SrSnO3 (P4/mbm), minimum direct gap. Want 3.45 eV, within 0.02 eV. Will scan biaxial strain in the (001) plane. HSE06@PBE calculations in GPAW 26.7.0. Geometry came from an earlier relaxation with PBE, not with the method used here. Settings are limited to -2.25, -1.5, -0.75 and 0 %. Other values cannot be run.

At 0 % the value is 3.35 eV. The first run used the setting at one end of the range. Its value was too low. Only settings on one side are left, so -1.5 % is next. It gives 3.56 eV. By a straight line through the last two points, the target lies at about -0.71 %. The run at -0.75 %, the closest setting available, gives 3.46 eV. This meets the target of 3.45 eV. Done after three runs.